At what biaxial strain in the (0001) plane does the mean nearest-neighbour distance of NiSe2 (CdI2 type) come to 2.369 Å, within 0.002 Å? Calculations with r2SCAN+D3(BJ) in the unnamed plane-wave code will settle this. The calculations are limited to a fixed set of settings, namely -2.4, -1.2, 0, +1.2 and +2.4 %, and no values in between are available.

The first run, at 0 %, gives 2.380 Å. The value so far is too high. Since stretching a crystal usually moves its atoms apart, the next setting should lie on the side this indicates, and so we take −2.4 %, which gives 2.357 Å.

From a linear estimate based on the last two runs, the target should lie near −1.1 %. The run at −1.2 %, as close as the settings allow, gives 2.368 Å. That meets the tolerance, and we can stop after three runs.